The task was to find the strain along [11-20] under uniaxial stress at which the volume per atom of CeIr3 (R-3m) reached 17.838 Å³, within 0.007 Å³. This was answered with calculations using r2SCAN in VASP. Runs could be carried out only at -1.6, -0.8, 0, +0.8 and +1.6 %.

The search began with a run at +1.6 % and a result of 17.907 Å³. The result was too high, and it is known that stretching a crystal usually gives it more volume. The search therefore moved to +0.8 %, which gave 17.867 Å³. Drawing a straight line through the last two results gave about +0.22 % for the target. The run at 0 %, the nearest possible setting, gave 17.842 Å³. This was close enough to the target, and we stopped the search at that point.